# Setting the maximum zone-centre phonon frequency without LO shift of CdTe (wurtzite) through the biaxial strain in the (11-20) plane

Goal: the biaxial strain in the (11-20) plane at which CdTe (wurtzite) has a maximum zone-centre phonon frequency without LO shift of 142 cm⁻¹, within 1 cm⁻¹. Calculations with HSE06 in the unnamed code. The settings are limited to 0, +1, +2 and +3 %.

At +3 % the result is 130 cm⁻¹. Since the first run already sat at an end of the range and came out too low, the search can only move the other way. +1 % gives 137 cm⁻¹. The last two points, joined by a straight line, give about -0.4 %. Closest available is 0 %, giving 141 cm⁻¹. This is within tolerance, and the search ends after three runs.